**The pressure that gives ScN (rock salt) a chosen change in volume per atom**

Calculations with r2SCAN, run in GPAW, were used to find the pressure that brings the change in volume per atom of ScN (rock salt) to −4.229 %, allowing a deviation of 0.300 %. Calculations for this entry are available only at 5, 10, 15 and 20 GPa.

At 20 GPa, the starting point, the calculation yields −7.669 %. The opening run sat at the end of the available range and fell short of the target. Only one direction is left to try, so 15 GPa follows, with a result of −6.012 %.

Taking a straight line through the previous two runs, the target falls at about 9.6 GPa, and the closest setting that can be used, 10 GPa, produces −4.208 %. This meets the target of −4.229 % within the tolerance, and the search is complete.